Our goal is to find, among 11 crystals of three elements, a crystal with a longitudinal speed of sound of 7.0 km/s, to within 0.1 km/s. The longitudinal speed of sound is calculated with PBE+D3(BJ) in SIESTA, one candidate at a time. The table below gives the mean atomic mass of each candidate, which we know in advance.

<table>
<tr><th>candidate</th><th>mean atomic mass (u)</th></tr>
<tr><td>Mg6SiGe2 (Immm)</td><td>35</td></tr>
<tr><td>MgGeN2 (R3m)</td><td>31</td></tr>
<tr><td>MgGeO2 (P2_1/m)</td><td>32</td></tr>
<tr><td>CaPbF4 (R-3m)</td><td>54</td></tr>
<tr><td>Al2AsP (R3m)</td><td>40</td></tr>
<tr><td>ZnCdTe2 (P3m1)</td><td>108</td></tr>
<tr><td>MgSiN2 (P3m1)</td><td>20</td></tr>
<tr><td>Na6BiSb (P-6m2)</td><td>59</td></tr>
<tr><td>Mg3Ag2Se4 (P-43m)</td><td>67</td></tr>
<tr><td>Cd2TeSe (R3m)</td><td>108</td></tr>
<tr><td>ZnGeN2 (R-3m)</td><td>42</td></tr>
</table>

Among crystals of three elements, earlier results show that a higher mean atomic mass mostly comes with a lower longitudinal speed of sound. This guides which candidate we try next.

We start with CaPbF4, and its longitudinal speed of sound comes out as 4.4 km/s. As the result falls short of the target, MgSiN2, with a lower mean atomic mass of 20 u, is calculated next and gives 9.4 km/s. If we draw a straight line through the last two points, the target sits near a mean atomic mass of 36 u. The nearest remaining candidate is Mg6SiGe2, at 35 u, which gives 6.8 km/s. A straight line through the last two results puts the target at a mean atomic mass of about 34 u. Of the crystals left, MgGeO2 comes closest with 32 u, and it gives 5.0 km/s. With MgGeO2 we actually got further from the target, which the rule of thumb didn't predict. Clearly the mean atomic mass doesn't decide everything. With the value below the target, MgGeN2 is tried next for its lower mean atomic mass of 31 u. The result is 7.0 km/s. This is the one, so we stop the search here.